Screening crystals that contain ruthenium for a target density of states near the Fermi level

The aim here is to find which of 15 crystals that contain ruthenium has a density of states near the Fermi level of 0.184 states/eV per atom within 0.030 states/eV per atom, calculating the density of states near the Fermi level with r2SCAN in VASP for one candidate at a time. For every candidate, the table below gives the mean atomic mass, which was known beforehand.

| candidate | structure | mean atomic mass (u) |
|---|---|---|
| NiRuGe2 | Pmc2_1 | 76.26 |
| IrRu5WMo | Amm2 | 122.17 |
| V2Ir3Ru3 | R-3m | 122.72 |
| Sr2ZrRuO6 | P4/mmm | 46.35 |
| Pt3Ru5 | P-6m2 | 136.32 |
| PtRu4 | P-3m1 | 119.87 |
| AlCo2Ru | Heusler | 61.48 |
| Co2Ru | I4/mcm | 72.98 |
| V2Ru3MoSi3 | Amm2 | 65.03 |
| RuMo | R-3m | 98.51 |
| BaSrRu2O6 | P4/mmm | 52.31 |
| NaLaRu2O6 | P4/mmm | 46.00 |
| NiRu3 | P-6m2 | 90.48 |
| Hf2Ru3N5 | I4/mmm | 73.02 |
| RuWO5 | Amm2 | 52.13 |

For crystals that contain ruthenium, previous results indicate that the density of states near the Fermi level is mostly higher when the mean atomic mass is higher, and the search made use of this.

The search begins with RuWO5, which gives a density of states near the Fermi level of 0.236 states/eV per atom. Since the result lies above the target, the next candidate has a lower mean atomic mass. It is Sr2ZrRuO6, at 46.35 u, and it gives 0.202 states/eV per atom. This is the crystal the search was looking for, so no further candidates were examined.